Calculations with PET-OMat-S in UPET 0.3.1 are used to find which of 12 crystals of space group Immm has a density of 9.5 g/cm³, within 0.4 g/cm³. They are made for one candidate at a time.

The table below gives the mean atomic mass of each candidate, which is known beforehand.

```
candidate  mean atomic mass (u)
CoRu3                     90.54
V2MoN3                    39.98
VCo2                      56.27
CrGe2Se3                  72.36
TaW3Si8                   79.76
AgAu2                    167.27
VW2Si6                    65.24
CrGa4                     66.18
Ga2InN3                   49.38
Mg3RuC4                   27.75
Hf3SiO8                   57.63
Ni2W3                    133.78
```

Earlier results for crystals of space group Immm show that those with a higher mean atomic mass mostly have a higher density. This guides the choice of the next candidate.

For VW2Si6, the first candidate, the calculation gives a density of 8.1 g/cm³.

Too low. Following the rule of thumb, we choose CrGe2Se3, whose mean atomic mass of 72.36 u is higher, and find 5.6 g/cm³.

Contrary to the rule of thumb, CrGe2Se3 lies further from the target. Evidently the mean atomic mass is not the whole story, and we continue. Since the value is too low, the next candidate is Ni2W3, with a higher mean atomic mass of 133.78 u. Its result is 15.7 g/cm³.

A straight line through the last two results puts the target at a mean atomic mass of about 96.08 u. Of the remaining candidates, CoRu3 comes nearest, at 90.54 u, and it gives 11.3 g/cm³.

Since the value is too high, the next candidate is TaW3Si8, with a lower mean atomic mass of 79.76 u. Its result is 9.5 g/cm³.

This is the crystal we sought: TaW3Si8, with 9.5 g/cm³, found after five runs.